Which of these 9 crystals of space group Cmmm that contain tungsten has a density of states near the Fermi level of 0.591 states/eV per atom? We accept anything within 0.010 states/eV per atom and check candidates one by one with PBE calculations in CP2K 2026.2. These calculations use structures that were relaxed with a different method, PBEsol. For every candidate we already know the mean atomic mass, listed below.

| candidate | mean atomic mass (u) |
|---|---|
| TiWO4 | 49.3 |
| TaWO4 | 71.5 |
| TaW | 182.4 |
| NbW | 138.4 |
| MnW | 119.4 |
| VWO4 | 49.8 |
| NbWO4 | 56.8 |
| RhWS2O2 | 63.8 |
| HfWO4 | 71.1 |

For crystals of space group Cmmm that contain tungsten, earlier results suggest that a higher mean atomic mass mostly goes with a higher density of states near the Fermi level. That tells us which candidate to try.

First up is HfWO4, with a density of states near the Fermi level of 0.716 states/eV per atom.

The result exceeds the target. The next choice, TiWO4, has a lower mean atomic mass of 49.3 u and gives 0.594 states/eV per atom.

This is the crystal we were looking for, so the search ends here.